### The biaxial strain in the (10-10) plane at which Co2PdSi6 (P-3m1) reaches a set mean nearest-neighbour distance

The target is a mean nearest-neighbour distance of 2.270 Å for Co2PdSi6 (P-3m1), with a tolerance of 0.002 Å. The setting varied is the biaxial strain in the (10-10) plane. Each run uses LDA in VASP 6.6.1. Calculations are available only at -4.5, -3, -1.5 and 0 %.

A first calculation at 0 % yields 2.278 Å. A result that is too high calls for a change of setting. The change is chosen because stretching a crystal usually moves its atoms apart. -1.5 % is taken next. It yields 2.270 Å. The target of 2.270 Å is reached within the tolerance. The search ends after two runs.